Choice of the biaxial strain in the (0001) plane for a wanted strain normal to the plane in AlInO3 (R3c)

The strain normal to the plane of AlInO3 (R3c) is to be brought to -0.97 %, within 0.10 %. The required biaxial strain in the (0001) plane is found by runs with MACE-MPA-0, done in MACE. Runs are possible only at -2, -1, +1 and +2 %.

The search is started at +2 %. The result is -1.41 %. +1 % is chosen next. The reason is that the current value is too low and a crystal that is stretched in a plane usually gets thinner across it. The run at +1 % gives -0.71 %. The target of -0.97 % is bracketed by +1 % and +2 %. These settings are neighbours, so nothing lies between them. Neither result is within the tolerance. +1 % gives the closest value, -0.71 %. The estimate from a straight line between the two is about +1.4 %.